Target: a maximum zone-centre phonon frequency without LO shift of 265 cm⁻¹ (tolerance 20 cm⁻¹) among 13 crystals of space group I4/mmm. I run PET-OMat-S in UPET 0.3.1 on one candidate after another.

The candidates with their known mean atomic mass:

\begin{tabular}{lr}
\hline
candidate & mean atomic mass (u) \\
\hline
HfCr2N3 & 54.08 \\
Cu2Ir & 106.44 \\
CaPt2P2 & 98.44 \\
Ti4CN3 & 30.69 \\
Ni2W & 100.41 \\
Ga4Ni & 67.52 \\
GdPd2P2 & 86.41 \\
K2CdCl4 & 47.49 \\
Nb2Cr2C3 & 46.55 \\
NbV4C5 & 35.67 \\
Ta8Pt & 182.52 \\
YScSn & 84.19 \\
TaW2N3 & 98.44 \\
\hline
\end{tabular}

I go by a trend from earlier results for crystals of space group I4/mmm: the ones with a higher mean atomic mass mostly have a lower maximum zone-centre phonon frequency without LO shift.

The first crystal I calculate is GdPd2P2, with a maximum zone-centre phonon frequency without LO shift of 424 cm⁻¹. Since the value is too high, I pick Cu2Ir, whose mean atomic mass is higher at 106.44 u. Result: 237 cm⁻¹. Linear estimate: a mean atomic mass of about 103.44 u. Among the remaining crystals Ni2W comes closest at 100.41 u. It gives 261 cm⁻¹. It matches 265 cm⁻¹ within the tolerance, so this is the crystal I wanted.